# In search of the right pressure: the lattice parameter c of MoSi2 (I4/mmm)

For MoSi2 (I4/mmm), I searched for the pressure that sets its lattice parameter c to 7.835 Å, within 0.007 Å, using SevenNet-l3i5 in SevenNet. The settings available to me were limited to 0, 3, 6, 9 and 12 GPa.

My first run, at 0 GPa, gives 7.873 Å. So far the value was too high. It is well established that pressure usually shortens the lattice parameters, so the next setting to try was 3 GPa, and it gave 7.838 Å. At 3 GPa, the result of 7.838 Å is close enough to 7.835 Å. It took two runs.